The question is which of 9 crystals that contain yttrium has a Young's modulus of 89.23 GPa, within 4.00 GPa. I calculated candidates one at a time using HSE06 in the unnamed code.

The table below gives the formation energy of each candidate, taken from earlier calculations.

```json
[
  {"candidate": "Y2TaAs3O", "structure": "Immm", "formation energy (eV/atom)": -1.4250},
  {"candidate": "Y3Zn2Cu", "structure": "P4/mmm", "formation energy (eV/atom)": -0.3427},
  {"candidate": "YGaCO", "structure": "P6_3mc", "formation energy (eV/atom)": -1.4522},
  {"candidate": "Y3CdN", "structure": "Pm-3m", "formation energy (eV/atom)": -0.9743},
  {"candidate": "Y3Mg2Zn", "structure": "P-3m1", "formation energy (eV/atom)": -0.2060},
  {"candidate": "Y3Zn2Ag", "structure": "P4/mmm", "formation energy (eV/atom)": -0.3842},
  {"candidate": "YTaO4", "structure": "Cmc2_1", "formation energy (eV/atom)": -3.3291},
  {"candidate": "Y3Zn2Au", "structure": "P4/mmm", "formation energy (eV/atom)": -0.5712},
  {"candidate": "Y3AlO", "structure": "Pm-3m", "formation energy (eV/atom)": -1.4299}
]
```

In earlier results for crystals that contain yttrium, the Young's modulus is mostly lower when the formation energy is higher. This trend guides the choice.

For YTaO4, the first one I calculated, the Young's modulus is 186.40 GPa. Above the target, so I went to a higher formation energy. YGaCO (-1.4522 eV/atom) gives 250.22 GPa. For YGaCO the value went the wrong way despite its formation energy. The rule of thumb does not hold every time, and I carried on. To bring the value down I chose Y3Mg2Zn, with a higher formation energy (-0.2060 eV/atom). It gives 79.96 GPa. Linear estimate: formation energy of about -0.2739 eV/atom. Nearest candidate left: Y3Zn2Cu (-0.3427 eV/atom), result 86.52 GPa. This crystal is the match, and the search is finished after four runs.